### Biaxial strain in the (111) plane as a handle on the band gap of CeO2 (fluorite)

We look for the biaxial strain in the (111) plane at which CeO2 (fluorite) has a band gap of 1.911 eV, within 0.004 eV, using PBEsol in GPAW 26.7.0. The set of possible settings is limited to -2, -1, 0, +1 and +2 %.

Our first run is at +2 %. It yields 1.901 eV.
An extreme setting was used first, and the result was too low. The remaining candidates all lie on one side of it. Next is 0 %, with a result of 1.949 eV.
The target lies between the results at 0 % and +2 %, so we try +1 %, which lies between them. It gives 1.923 eV.
Neither +1 % nor +2 % gives a result within the tolerance, although the target of 1.911 eV lies between them and no setting lies between the two. Of these, +2 % is closest, with 1.901 eV. Drawing a straight line between the two results, the target would be reached at about +1.5 %.